For Cd4TeSe2S (P3m1), the biaxial strain in the (0001) plane required for a mean nearest-neighbour distance of 2.620 Å within 0.001 Å is located by successive Stillinger-Weber runs in LAMMPS. Calculations are available only at the following settings: -2, -1, 0, +1 and +2 %.

At 0 %, the initial calculation yields 2.608 Å. The result so far is too low. Given that stretching a crystal usually moves its atoms apart, +1 % is chosen next and yields 2.614 Å.

A straight line through the last two runs reaches the target at about +2.0 %. The nearest available setting, +2 %, gives 2.619 Å. This lies within the tolerance, and the search ends.